# Strain along [010] under uniaxial stress and the transverse strain of Pd3P (Pnma)

Sought here is the strain along [010] under uniaxial stress at which Pd3P (Pnma) attains a transverse strain of 0.3 %, within 0.1 %, as calculated with PET-OMAD-S in UPET 0.3.1. Only the following settings are available for the runs: -1.6, -0.8, +0.8 and +1.6 %.

The search begins at -1.6 %, which gives 0.6 %. It is known that a crystal that is stretched in one direction usually shrinks across it. As the current value is too high, the next setting is +0.8 %, and it gives -0.3 %. According to a straight line through the last two runs, about -0.80 % should meet the target. The run at -0.8 %, the closest setting, gives 0.3 %. Since the result falls within the tolerance of the target, the search ends.